Which of the crystals of space group R-3m has the density we want?

The search here runs through 16 crystals of space group R-3m, looking for a density of 16.58 g/cm³ within 0.20 g/cm³. Each candidate is calculated in turn with CHGNet 0.3.0, using the chgnet package. Known values of mean atomic mass for all candidates are collected below.

| candidate | mean atomic mass (u) |
|---|---|
| NaTiO2 | 25.71 |
| Cu3Ru2 | 78.56 |
| PtRh | 149.00 |
| Ba2BrN | 92.14 |
| Zr4WC5 | 60.88 |
| CoNiSi4 | 38.33 |
| Sc3In2N5 | 43.45 |
| Sb | 121.76 |
| CoNi3Si8 | 38.31 |
| ZrNb3C4 | 52.25 |
| Sn5Se3S2 | 89.46 |
| NaInO2 | 42.45 |
| InCuO2 | 52.59 |
| CuScO2 | 35.12 |
| HgZnTe2 | 130.29 |
| NiRu | 79.88 |

Guided by earlier results for crystals of space group R-3m, the search relies on the finding that those with a higher mean atomic mass mostly show a higher density. A calculation for Sb opens the search and yields 6.60 g/cm³. Below the target, then. Next in line is PtRh, chosen for its higher mean atomic mass of 149.00 u, and it gives 16.51 g/cm³. This crystal fits, and the search ends here.